This search asks which biaxial strain in the (0001) plane gives MgGaInO4 (R3m) a density of 5.802 g/cm³, to within 0.010 g/cm³. Each step is an LDA calculation in VASP. Only the settings -1.6, -0.8, 0, +0.8 and +1.6 % are available for calculation.

The first run, at 0 %, gives 5.702 g/cm³. The current value is too low. It is known that stretching a crystal usually lowers its density, so the search shifts to -1.6 % and finds 5.800 g/cm³. This result lies close enough to the target of 5.802 g/cm³, and the search ends after two runs.